# Which of the crystals of four elements has the wanted maximum zone-centre phonon frequency without LO shift

Target: a maximum zone-centre phonon frequency without LO shift of 188 cm⁻¹, within 30 cm⁻¹. Candidates: 10 crystals of four elements. Each is calculated in turn with PBE+D3(BJ), using Quantum ESPRESSO 7.5.

Known volumes per atom of the candidates, from earlier calculations:

\begin{tabular}{lr}
\hline
candidate & volume per atom (Å³) \\
\hline
Na4SrTe2F2 (P4/mmm) & 29.72 \\
SrPbAsBr (Pmm2) & 42.05 \\
BaBiS2F (P4/nmm) & 24.51 \\
Al2Se2BrCl (Pmm2) & 22.60 \\
InBSbN (P-6m2) & 19.08 \\
AlB2PN2 (Cm) & 12.61 \\
InBPN (R3m) & 13.81 \\
InBAsN (P-6m2) & 18.16 \\
BiSbTe2Se (R3m) & 30.55 \\
Ga2In2Se3S (P3m1) & 25.98 \\
\hline
\end{tabular}

The choice uses a trend from earlier results for crystals of four elements: where the volume per atom is larger, the maximum zone-centre phonon frequency without LO shift is mostly lower. Starting with AlB2PN2, the calculation gives 1387 cm⁻¹. Too high, so next a crystal with a larger volume per atom: SrPbAsBr, at 42.05 Å³. It gives 179 cm⁻¹. This matches the target of 188 cm⁻¹, so this crystal is the one sought. The search ends after two runs.